Which biaxial strain in the (0001) plane gives Mg3BeHg3S7 (R3m) a mean nearest-neighbour distance of 2.398 Å, within 0.001 Å? Runs with PET-OMAD-S in UPET settle it. Calculations can be done at 0, +0.5, +1 and +1.5 % and at no other setting.

The first run, at 0 %, gives 2.392 Å. So far the result is too low. Because stretching a crystal usually moves its atoms apart, the search moves to +1 %, which gives 2.398 Å. The result lies within the tolerance, so no further run is needed.